# Adjusting biaxial strain in the (001) plane to obtain a given strain normal to the plane for MgO (rock salt)

This section determines the biaxial strain in the (001) plane at which MgO (rock salt) attains a strain normal to the plane of 0.6 %, within 0.1 %, using PBE calculations carried out in Quantum ESPRESSO. Calculations are available at -1.6, -0.8, +0.8 and +1.6 % and at no other settings.

At +1.6 %, the starting point, the result is −1.0 %.

The value so far is too low. Since a crystal that is stretched in a plane usually gets thinner across it, the next setting is −0.8 %, which gives 0.6 %.

That is close enough to the target of 0.6 %, so no further run is needed.